For K2HBrO (P2_1/m), the question is which biaxial strain in the (010) plane yields a band gap of 5.933 eV within 0.010 eV. Calculations with PBE0, carried out in Quantum ESPRESSO 7.5, provide the answer. All calculations start from crystal structures that were first relaxed with PBEsol. No settings other than -1.6, -0.8, 0, +0.8 and +1.6 % were considered in the runs.

The search opens with a run at +0.8 %, which gives 5.904 eV. As the result is too low and the direction of change is not yet known, a second calculation at -0.8 % follows, giving 6.001 eV. Fitting a straight line to the last two results gives an estimate of about +0.32 %. The nearest available choice is 0 %, where the calculation returns 5.954 eV. The settings 0 % and +0.8 % are neighbours in the available range, and the target of 5.933 eV lies between their results, yet neither result falls within the tolerance. The closest is 0 %, with 5.954 eV. A straight line between the two results would reach the target at about +0.34 %.